The task: find the biaxial strain in the (010) plane at which MgGeO3 (Cmcm) has a maximum zone-centre phonon frequency without LO shift of 775.08 cm⁻¹, to within 4.00 cm⁻¹. We compute with r2SCAN in the unnamed plane-wave code. Only -2, -1, 0, +1 and +2 % are available as settings for the runs.

A first run at 0 % returns 753.62 cm⁻¹. The value is too low. A single run cannot show the direction, so a second run at −2 % follows and gives 796.64 cm⁻¹. The last two runs, joined by a straight line, reach the target near −1.0 %. The run at −1 %, the nearest setting, returns 774.77 cm⁻¹. This meets the target: at −1 %, the value is 774.77 cm⁻¹, close enough to 775.08 cm⁻¹ after three runs.